Which of 10 crystals of space group Pm-3n has a maximum zone-centre phonon frequency without LO shift of 310.10 cm⁻¹, within 6.00 cm⁻¹? To find out, I calculated the maximum zone-centre phonon frequency without LO shift for one candidate at a time. I used PBEsol in VASP. We begin with known values. The following table gives the bulk modulus of each candidate from earlier calculations.

```
candidate  bulk modulus (GPa)
Cr3Sn                   218.1
V3Ir                    260.9
TaNb3                   185.4
Cr3Ge                   254.9
V3Co                    231.4
Zr3Au                   129.9
Cr3Si                   268.8
Ta3Sb                   203.8
V3Au                    212.0
GaMo3                   249.4
```

The choice of candidate follows earlier results. For crystals of space group Pm-3n, the bulk modulus and the maximum zone-centre phonon frequency without LO shift mostly rise together.

The first crystal to be calculated is Ta3Sb. It gives 219.34 cm⁻¹. The last result is below the target. So I looked for a higher bulk modulus. V3Ir has a bulk modulus of 260.9 GPa and gives 338.78 cm⁻¹. A straight line through the last two results puts the target at a bulk modulus of about 247.2 GPa. Of the remaining candidates, GaMo3 comes nearest, with 249.4 GPa. It gives 294.26 cm⁻¹. The last two results define a straight line. On this line, the target lies at a bulk modulus of about 253.5 GPa. The next candidate is Cr3Ge, with 254.9 GPa. It gives 330.72 cm⁻¹. After four runs, no matching crystal was found. The search rule and the earlier results set the expected bulk modulus between 249.4 GPa and 254.9 GPa. However, no untried candidate has a bulk modulus in this interval. The nearest result belongs to GaMo3, with a value of 294.26 cm⁻¹.